The aim here is a mean nearest-neighbour distance of 2.8360 Å for CuBiTe2 (R-3m), to within 0.0050 Å, by adjusting the pressure. Each trial is a calculation with r2SCAN in VASP 6.6.1. Only the following settings can be computed: 0, 1.5, 3 and 6 GPa.

A first calculation at 0 GPa yields 2.9290 Å. It is known that pressure usually brings the atoms closer together. Because the result obtained so far is too high, the next run uses 1.5 GPa, and it yields 2.9024 Å. Drawing a straight line through the two most recent results points to about 5.2 GPa. We take the closest setting, 6 GPa, and get 2.8379 Å. The value now falls within the accepted range around the target, so the search is complete after three runs.